Volume per atom of Si4Ge5Sn (Cm) as a function of strain along [001] under uniaxial stress

The target is a volume per atom of 23.02 Å³ for Si4Ge5Sn (Cm), within 0.02 Å³. To find the strain along [001] under uniaxial stress that gives it, runs with PBEsol in GPAW 26.7.0 were made. At present, runs can be set up at 0, +0.8, +1.6 and +2.4 % only.

The first run, at +1.6 %, gives 22.90 Å³.
So far the value is too low. Since stretching a crystal usually gives it more volume, the next setting lies on the side that corrects this, and +2.4 % gives 23.02 Å³.
That is close enough to 23.02 Å³, so the search stops after two runs.